Our target is an electron affinity of 5.817 eV, within 0.200 eV, among 11 films that contain oxygen. Candidates are calculated one at a time with PBEsol in the unnamed plane-wave code.

For reference, the table below lists the band gap of each candidate, taken from earlier calculations.

```
candidate	crystal structure	film	band gap (eV)
Mg3Zn2CdO6(10-10)	P31m	14.9 Å	1.573
SrCa4O5(010)	C2/m	3.4 Å	2.336
Li2O(001)	Pnma	5.8 Å	2.450
GaInO3(001)	C2/m	11.8 Å	0.605
ScZnAlO4(11-20)	R3m	8.0 Å	3.072
GeTe2O6(010)	P2_1/c	6.9 Å	2.630
ZrTiO4(100)	Pmma	7.8 Å	2.442
ThSeO(100)	P4/nmm	8.0 Å	1.682
HfSnO4(100)	Cmmm	6.8 Å	1.818
LiInO2(100)	I4_1/amd	8.7 Å	1.928
La2ScInO6(010)	P2_1/c	8.8 Å	2.800
```

In earlier results for films that contain oxygen, candidates with a larger band gap mostly had a smaller electron affinity, so we let the band gap steer the search.

First in line is SrCa4O5(010). Its electron affinity is 1.352 eV. The result falls short of the target, which points to a smaller band gap. We therefore take GaInO3(001) (0.605 eV) and obtain 5.957 eV. This is close enough to 5.817 eV to satisfy the tolerance, and we take this crystal as the result.